In this example we search 9 films with (100) faces that contain arsenic for a surface energy of 1.06 J/m², allowing 0.02 J/m², and we calculate the surface energy of one candidate at a time with PBEsol in Quantum ESPRESSO.

Each candidate's mean nearest-neighbour distance is already available from earlier calculations, and the table below sets these values out.

| candidate | crystal structure | film | mean nearest-neighbour distance (Å) |
|---|---|---|---|
| K5Sr2As3(100) | I4/mmm | 8.1 Å | 3.236 |
| Al2BSbAs2(100) | Imm2 | 5.8 Å | 2.233 |
| MnCuAs(100) | P4/nmm | 8.9 Å | 2.415 |
| Ca4SbAsO(100) | I4mm | 11.4 Å | 2.556 |
| BaCa2As2(100) | Cmc2_1 | 9.3 Å | 2.898 |
| GaIn2As3(100) | I-4m2 | 8.4 Å | 2.539 |
| Al2GaAsP2(100) | Imm2 | 11.7 Å | 2.359 |
| AlIn2As3(100) | I-4m2 | 6.3 Å | 2.550 |
| LaNi2As2(100) | P4/nmm | 4.2 Å | 2.428 |

For films with (100) faces that contain arsenic, earlier results suggest that the mean nearest-neighbour distance and the surface energy tend to move in opposite directions: a larger mean nearest-neighbour distance mostly comes with a lower surface energy. This helps us choose among the candidates.

We start with K5Sr2As3(100), whose surface energy comes out as 0.41 J/m². Since the value is too low, the search turns to a smaller mean nearest-neighbour distance, choosing MnCuAs(100) (2.415 Å). It gives 1.14 J/m². By a linear estimate from the last two results, the target should lie at a mean nearest-neighbour distance of about 2.505 Å. The candidate left that comes nearest is GaIn2As3(100), with 2.539 Å, and its result is 0.57 J/m². A straight line through the last two results puts the target at a mean nearest-neighbour distance of about 2.432 Å. Of the crystals left, LaNi2As2(100) comes nearest, with 2.428 Å, and it gives 1.06 J/m². Since this is within the tolerance of the target, this crystal is the one we were looking for.